# Finding the biaxial strain in the (0001) plane that gives SiC (wurtzite) the wanted mean nearest-neighbour distance

The question addressed here is at which biaxial strain in the (0001) plane the mean nearest-neighbour distance of SiC (wurtzite) reaches 1.8714 Å, within 0.0020 Å, and calculations with the unnamed plane-wave code at the r2SCAN level are used to answer it. Only the settings -1.5, -0.75, 0, +0.75 and +1.5 % are accessible to the calculations, which restricts the comparison to these points.

At +0.75 %, the initial calculation yields 1.8939 Å.
The result so far was too high, and since stretching a crystal usually moves its atoms apart, the next run used 0 %, which gave 1.8830 Å.
A linear estimate based on the two latest runs gives roughly -0.80 %, and the calculation at the closest available setting, -0.75 %, returns 1.8723 Å.
Since this meets the target of 1.8714 Å within the tolerance, the search ended here, having required three runs in all.